Calculations with GPAW at the r2SCAN level are employed to determine the share of Se replaced by Sb at which the lattice parameter c of CdSe (wurtzite) equals 7.071 Å within 0.020 Å. Because runs can be performed only at 0, 5.56, 12.5 and 25 %, the discussion that follows is confined to these settings.

The first run, at 25 %, gives 7.440 Å. A value that is too high at the very end of the range leaves only the settings on one side to be tried, and the search accordingly moved to 5.56 %, where the result was 7.142 Å. Drawing a straight line through the last two points suggests roughly 0.9 %, so the run is made at the nearest setting, 0 %, which yields 7.072 Å. The result is therefore close enough to the target, and the search concluded after three runs.